# Choice of biaxial strain in the (001) plane for a target maximum zone-centre phonon frequency without LO shift in LiCrRu2 (Heusler)

I ask at which biaxial strain in the (001) plane the maximum zone-centre phonon frequency without LO shift of LiCrRu2 (Heusler) reaches 498.35 cm⁻¹, within 0.50 cm⁻¹, and answer it with PBE calculations in VASP 6.6.1. Calculations can be done at -1, -0.5, 0, +0.5 and +1 % and at no other settings.

The run at −0.5 % comes first and gives 503.38 cm⁻¹.

The value is above the target. A single run does not tell me the direction, so I try 0 % next and get 500.72 cm⁻¹.

A linear estimate from the last two runs puts the target near +0.45 %. I run at +0.5 %, the closest available setting, and get 498.63 cm⁻¹.

This is within the tolerance, so I stop here.

All runs mentioned above appear in the following table in the order of their making.

```
strain (%)  max. phonon at Γ, no LO shift (cm⁻¹)
−0.5                                      503.38
0                                         500.72
0.5                                       498.63
```